The aim was to find, among 16 crystals that contain iodine, a crystal whose formation energy equals −0.8676 eV/atom to within 0.0600 eV/atom. Each candidate was calculated in turn using PBE in VASP.

Prior calculations have established the mean nearest-neighbour distance of all the candidates, and we summarise them as follows.

| candidate | structure | mean nearest-neighbour distance (Å) |
|---|---|---|
| CsPbI3 | Pnma | 3.367 |
| Ta2PIN2 | Pc | 2.247 |
| Cs2RbSn3I9 | P-3m1 | 3.393 |
| Rb2SnI6 | Fm-3m | 3.192 |
| Rb3I2Br | P-3m1 | 3.641 |
| LiBiI4 | Imma | 3.061 |
| CsRb2KI2Br2 | I-4m2 | 3.563 |
| Hg3SI | Pm-3m | 2.925 |
| KI | CsCl type | 3.762 |
| Nb3As3IBr2 | Cm | 2.596 |
| Mn2PI | R-3m | 2.596 |
| CsPbIF2 | Pmmm | 2.852 |
| Ni2PI | Pmn2_1 | 2.309 |
| Cu3I2Br | Imm2 | 2.551 |
| KNaHI | P4mm | 2.656 |
| CsRbK2I2Br2 | I-4m2 | 3.498 |

The selection relied on a trend seen in earlier results for crystals that contain iodine, in which a larger mean nearest-neighbour distance usually accompanies a lower formation energy.

We began with Rb2SnI6, for which the formation energy was calculated to be −0.9947 eV/atom. The result lies below the target. The next candidate, LiBiI4, has a smaller mean nearest-neighbour distance (3.061 Å) and gave −0.8393 eV/atom. This crystal thus satisfies the target of −0.8676 eV/atom and concludes the search.